### Which biaxial strain in the (110) plane brings the volume per atom of LuS (rock salt) to a set value?

The task is to find the biaxial strain in the (110) plane at which LuS (rock salt) has a volume per atom of 18.40 Å³, within 0.03 Å³. Calculations with PBE+D3(BJ) in Quantum ESPRESSO provide the answer. You can run the calculation only at -3, -2, -1 and 0 %.

The search begins at 0 %, which gives 18.62 Å³.

So far the result is too high. We know that stretching a crystal usually gives it more volume. This tells us which side to search, and the next run uses −1 %, which gives 18.42 Å³.

The value is within the tolerance, and the search ends after two runs.